### Determination of the biaxial strain in the (0001) plane that sets the volume per atom of ZrPCl (P3m1)

At which biaxial strain in the (0001) plane does the volume per atom of ZrPCl (P3m1) come to 22.63 Å³, to within 0.06 Å³? Calculations with PBE+D3(BJ) in VASP 6.6.1 are used to find out. Runs are limited to -1.6, -0.8, 0, +0.8 and +1.6 %.

Run 1 at 0 % gives 22.92 Å³.

The current result is too high. Since stretching a crystal usually gives it more volume, the next run uses -0.8 %, on the side this indicates. It gives 22.63 Å³.

This is within the tolerance, and the search ends.